## Searching films with (110) faces for a chosen surface energy

Among 14 films with (110) faces, one with a surface energy of 1.317 J/m², within 0.070 J/m², is wanted. The calculations are done with SevenNet-0+D3(BJ) in SevenNet 0.13.0, candidate by candidate. Earlier calculations give the mean nearest-neighbour distance for every candidate, as shown in the following table.

| candidate | crystal structure | film | mean nearest-neighbour distance (Å) |
|---|---|---|---|
| Sc3Al2N5(110) | C2/m | 11.6 Å | 2.013 |
| LiCl(110) | rock salt | 20.0 Å | 2.470 |
| InAlN2(110) | I-42d | 8.4 Å | 1.921 |
| Sc2Si2O7(110) | C2/m | 15.2 Å | 1.716 |
| HfSiO4(110) | I4_1/amd | 9.4 Å | 1.721 |
| Ca3BN3(110) | P4/mmm | 10.0 Å | 1.884 |
| Cs2TiBr2Cl4(110) | Imm2 | 12.0 Å | 2.678 |
| GaAlN2(110) | P4/mmm | 10.4 Å | 2.034 |
| TiO2(110) | P4_2/mnm | 13.0 Å | 1.874 |
| MgSnP2(110) | I-42d | 4.2 Å | 2.465 |
| YScN2(110) | P4/mmm | 4.7 Å | 2.196 |
| Al2O3(110) | C2/m | 5.7 Å | 1.791 |
| CsF(110) | rock salt | 10.5 Å | 2.920 |
| SiO2(110) | rutile | 11.8 Å | 1.739 |

The choice of candidate is guided by earlier results for films with (110) faces, in which a larger mean nearest-neighbour distance mostly came with a lower surface energy.

First, we calculate Sc3Al2N5(110). The result is 2.824 J/m². The value lies above the target. We therefore choose a crystal with a larger mean nearest-neighbour distance, namely CsF(110) (2.920 Å), which gives 0.392 J/m². The linear estimate from the last two results is a mean nearest-neighbour distance of about 2.575 Å. The closest remaining candidate is Cs2TiBr2Cl4(110), with 2.678 Å, and it yields 0.137 J/m². With Cs2TiBr2Cl4(110), the value moved away from the target. The rule of thumb does not hold here, which means the mean nearest-neighbour distance is not all that counts. We continue. Since the result is below the target, we look for a smaller mean nearest-neighbour distance. GaAlN2(110), at 2.034 Å, gives 1.310 J/m². The search ends here, as this crystal matches what we were looking for.